A formation energy of -0.934 eV/atom, within 0.100 eV/atom, is the target. The 16 candidates are crystals of space group Pmm2, and each is calculated individually with PBEsol in Quantum ESPRESSO 7.5.

The candidates and their known mean atomic masses are listed below.

```
candidate    mean atomic mass (u)
Fe2Ni2PdPt3                115.09
NbCd2SbAs4                  92.40
KTi2BiO6                    43.98
Al4As3P                     45.46
AlIn3Sb2P2                  84.61
LiHf2GaO6                   52.96
TiMnZnPb                    93.85
NiIrRu2                    113.26
TiIr4RuW2                  160.69
ZrTi2NbSi4                  49.03
GaNi3Ag3Bi                  97.30
GeSnPb2                    151.44
Co5Re3                     106.66
Sc2AlIn3N6                  45.45
CoNiSiGe                    54.59
YAl2InN4                    39.21
```

The choice of candidates rests on earlier results for crystals of space group Pmm2. In these, the formation energy is mostly higher where the mean atomic mass is higher.

The search starts with Al4As3P, which gives -0.467 eV/atom. Since the result is too high, YAl2InN4 is chosen next for its lower mean atomic mass of 39.21 u. It yields -0.946 eV/atom. The result meets the target of -0.934 eV/atom within the tolerance. This crystal is the one sought, and the search ends after two runs.